To find the biaxial strain in the (010) plane at which Li2PNO2 (Cmc2_1) has a band gap of 5.517 eV (within 0.020 eV), calculations were run with PBEsol using the unnamed plane-wave code. Within this data set, results can only be looked up at 0, +1, +2 and +3 %.

At 0 %, the first calculation gives 5.729 eV. The search started at one end of the available settings. That first value is too high, so the remaining candidates all lie on one side, and +1 % comes next. Its result is 5.628 eV. A linear estimate from the last two runs gives about +2.1 %. The next run is therefore at +2 %, the nearest available setting, and the result is 5.519 eV. This is within the tolerance, and the search ends after three runs.

All runs from this section appear in the table that follows, listed in the order they were made.

| strain (%) | band gap (eV) |
|---|---|
| 0 | 5.729 |
| 1 | 5.628 |
| 2 | 5.519 |